Choosing among crystals that contain tin to match a set band gap

The aim is to find a crystal among 16 crystals that contain tin whose band gap is 3.4 eV, accurate to 0.2 eV. Candidates are run one at a time with HSE06@PBE in GPAW. For the structures, we used geometries relaxed with PBE.

We already have the mean atomic mass for all the candidates. It is given in the table below.

```json
[
  {"candidate": "HfSiSnO6 (P2)", "mean atomic mass (u)": 46.8},
  {"candidate": "SnPbO3 (P4/mbm)", "mean atomic mass (u)": 74.8},
  {"candidate": "Ge2SnSe3 (Cm)", "mean atomic mass (u)": 83.5},
  {"candidate": "MgSnO2 (P2_1/m)", "mean atomic mass (u)": 43.8},
  {"candidate": "Ba2SrZr2SnO9 (P3m1)", "mean atomic mass (u)": 53.8},
  {"candidate": "SiGeSn2O8 (P3)", "mean atomic mass (u)": 38.8},
  {"candidate": "Si3SnO8 (P2/m)", "mean atomic mass (u)": 27.6},
  {"candidate": "HfSi2SnO8 (P1)", "mean atomic mass (u)": 40.1},
  {"candidate": "MgSn4Te2Se3 (Cm)", "mean atomic mass (u)": 99.1},
  {"candidate": "HfSnO4 (P2_1/c)", "mean atomic mass (u)": 60.2},
  {"candidate": "Cs2RbSn3I9 (P-3m1)", "mean atomic mass (u)": 123.3},
  {"candidate": "HfSn2Pb3O9 (P4/mmm)", "mean atomic mass (u)": 78.8},
  {"candidate": "Ba2SnS4 (Ama2)", "mean atomic mass (u)": 74.5},
  {"candidate": "MgGeSn2N4 (C2)", "mean atomic mass (u)": 48.8},
  {"candidate": "Ge5SnN8 (F-43m)", "mean atomic mass (u)": 42.4},
  {"candidate": "SnSiO4 (P-6m2)", "mean atomic mass (u)": 35.1}
]
```

Among crystals that contain tin, a higher mean atomic mass has mostly gone with a smaller band gap in earlier results. We use this to choose the next candidate.

The first candidate is HfSi2SnO8, and its band gap comes out as 5.1 eV.

Since the value is too high, a crystal with a higher mean atomic mass comes next. That is HfSnO4, at 60.2 u, and it yields 4.0 eV.

The linear estimate from the last two results is a mean atomic mass of about 71.2 u. The closest remaining candidate is Ba2SnS4, at 74.5 u, which gives 3.4 eV.

This is the crystal in question, found after three runs.